Target: a density of 3.964 g/cm³ for MnCoC2O6 (R-3), within 0.004 g/cm³. The setting varied is biaxial strain in the (0001) plane, and the density is calculated with PBE using VASP 6.6.1. Runs are available only at -2.25, -1.5, -0.75 and 0 %.

Run 1 was made at 0 % and gave 3.881 g/cm³. At this stage the value is too low. Given that stretching a crystal usually lowers its density, −0.75 % is the setting to try. It returns 3.911 g/cm³.

The next setting comes from a straight line through the last two runs, which hits the target at roughly −2.07 %. Nearest available is −2.25 %, with 3.967 g/cm³. This lies within tolerance of the target of 3.964 g/cm³, and the search ends after three runs.